Selecting from crystals that contain selenium a crystal with a required minimum direct gap

Out of 11 crystals that contain selenium, I looked for one with a minimum direct gap of 2.8 eV, within 0.1 eV. Each candidate was calculated in turn using GLLB-SC in GPAW 26.7.0. The crystal structures had already been relaxed with r2SCAN before these calculations were done. The table below gives the mean atomic mass of every candidate, which was known beforehand.

```
candidate    structure  mean atomic mass (u)
Cd4HgSe5        P6_3mc                   105
Zn2SeS           P-4m2                    60
CdPbSe2         P6_3mc                   119
ZrSeO           P4/nmm                    62
Zn3TeSeS          Imm2                    72
Zn3SeS2          I-4m2                    57
SiSe2           P6_222                    62
Zn4TeSe2S         P3m1                    72
Ge2Bi2Se5           Cm                   106
ZnCdTeSe           R3m                    96
Mg3Cd3Te5Se       P3m1                    94
```

Previous results indicate that, for crystals that contain selenium, those with a higher mean atomic mass tend to have a smaller minimum direct gap. I used this to select the candidates.

The search started with SiSe2, giving a minimum direct gap of 2.0 eV.

As this is too low, a crystal with a lower mean atomic mass was needed, and Zn3SeS2, at 57 u, gives 3.0 eV.

Based on a straight line through the last two results, the mean atomic mass needed is about 58 u. The closest remaining candidate is Zn2SeS (60 u), giving 2.8 eV.

This lies close enough to the target of 2.8 eV, so the search ended with this crystal after three runs.